Tuning the density of BaTiO3 (cubic perovskite) by strain along [001] under uniaxial stress

At what strain along [001] under uniaxial stress is the density of BaTiO3 (cubic perovskite) equal to 6.202 g/cm³, within 0.006 g/cm³? We answer with PET-MAD-S 1.6+D3(BJ) runs in UPET 0.3.1. We may compute the crystal at -2, -1, 0, +1 and +2 % and at no other setting.

Run 1, at +1 %, gives 6.107 g/cm³. The value is too low. We know that stretching a crystal usually lowers its density, so 0 % is the setting to try, and it yields 6.138 g/cm³.

The last two runs, joined by a straight line, meet the target at about -2.1 %. At -2 %, the nearest setting, the result is 6.199 g/cm³. Close enough to 6.202 g/cm³, within the tolerance. Done.